# Tuning the Fermi velocity of TiRu (CsCl type) by pressure

Calculations with PBEsol in SIESTA 5.4.2 are used to find the pressure that brings the Fermi velocity of TiRu (CsCl type) to 6.71 ×10⁵ m/s, within 0.02 ×10⁵ m/s. Calculations can be done at 0, 3, 6 and 9 GPa and at no other setting.

The first run, at 6 GPa, gives 6.81 ×10⁵ m/s. Too high as it stands, the result leaves the direction open, so a second run is made at 0 GPa, giving 6.59 ×10⁵ m/s. A straight line through the two latest results crosses the target near 3.3 GPa. The closest available setting is 3 GPa, and it yields 6.70 ×10⁵ m/s. This agrees with 6.71 ×10⁵ m/s to within the tolerance, and the search is complete.